For KTi2TaO6 (P4mm), we search for the pressure that brings the lattice parameter c to 8.147 Å within 0.060 Å. Each run is a PBE calculation in the unnamed code. For this question the available settings are 0, 5, 10 and 15 GPa. Intermediate values cannot be run.

At 0 GPa, the first calculation gives 9.800 Å. The result so far is too high, and pressure usually shortens the lattice parameters. On that basis the search continues with 10 GPa, which returns 7.949 Å. Since the results at 0 GPa and 10 GPa bracket the target, the next run is at 5 GPa, between the two. This gives 8.111 Å. Since this is within the tolerance, we stop here.